## Tuning the in-plane stress of BAs (zinc blende) by biaxial strain in the (111) plane

At which biaxial strain in the (111) plane does the in-plane stress of BAs (zinc blende) reach 6.140 GPa, within 0.600 GPa? I answer this question with calculations using MS2 in GPAW 26.7.0. Calculations are available only at the following settings: -1.6, -0.8, +0.8 and +1.6 %.

At +0.8 %, the starting point, the result is 3.034 GPa.

The search has so far produced a value that is too low. As more stretching needs more tensile stress, the setting to try next is +1.6 %. Its result is 5.880 GPa.

This meets the target of 6.140 GPa within the tolerance, which concludes the search.